# Matching a wanted effective hole mass within a set of crystals of four elements

Which of 12 crystals of four elements has an effective hole mass of 2.04 mₑ, within 0.07 mₑ? The effective hole mass is calculated for one candidate at a time, with PBEsol in VASP 6.6.1. We start from known values of the band gap. Earlier calculations give them for all candidates, as listed below.

| candidate | band gap (eV) |
|---|---|
| Hf2SiGeO8 (P-1) | 2.80 |
| Sr3Ti2SnO9 (P4/mmm) | 1.85 |
| B4SbAsP2 (Pmm2) | 0.56 |
| Na3CaYSe4 (P-43m) | 2.46 |
| Cs3SnPb2Br9 (P-3m1) | 0.98 |
| Ga4Ge2SeS (I-4) | 0.49 |
| TaVCu6Se8 (P-4m2) | 0.93 |
| TaNbAs2O8 (Pm) | 1.84 |
| K2TlBiCl6 (Fm-3m) | 1.71 |
| Sc2Al3InN6 (P-3m1) | 1.12 |
| MgZnCd2Se4 (Cm) | 0.99 |
| Y4Sc3InN8 (P2/m) | 0.33 |

We choose candidates using a trend in earlier results for crystals of four elements. In these, the effective hole mass is mostly larger when the band gap is larger. For TaVCu6Se8, the first candidate, the calculated effective hole mass is 0.57 mₑ. This is too low, so the next candidate has a larger band gap: Na3CaYSe4, with 2.46 eV. It gives 1.13 mₑ. The value falls short of the target. Hf2SiGeO8, whose band gap is larger at 2.80 eV, is calculated next. It gives 1.98 mₑ. The value fits the target within the tolerance. The search ends after three runs.